An effective hole mass of 0.49 mₑ, to within 0.05 mₑ, is the aim of a search among 8 crystals of space group R3m that contain oxygen. Candidates are calculated one at a time with LDA in CP2K 2026.2. Relaxation of the structures had been carried out beforehand with r2SCAN.

The candidates are listed below together with their band gap, taken from earlier calculations.

```
candidate,band gap (eV)
ZrTiPb2O6,2.6
ScZnInO4,1.7
Zn3GaInO6,0.4
ScAlMgO4,4.3
Al4Cd2S7O,0.8
ScSbO3,3.2
ScZn3InO6,1.0
Zn3AlInO6,0.5
```

Earlier results for crystals of space group R3m that contain oxygen indicate that a larger band gap mostly comes with a larger effective hole mass, and the candidates are chosen with this in mind. For ScSbO3, taken first, the effective hole mass is found to be 1.75 mₑ. This is too high, so a crystal with a smaller band gap is taken next: Zn3AlInO6, with 0.5 eV. It gives 0.72 mₑ. The value lies above the target. The next candidate, Zn3GaInO6, has a smaller band gap (0.4 eV) and yields 0.51 mₑ. The target is met by this crystal, so no further candidates are examined.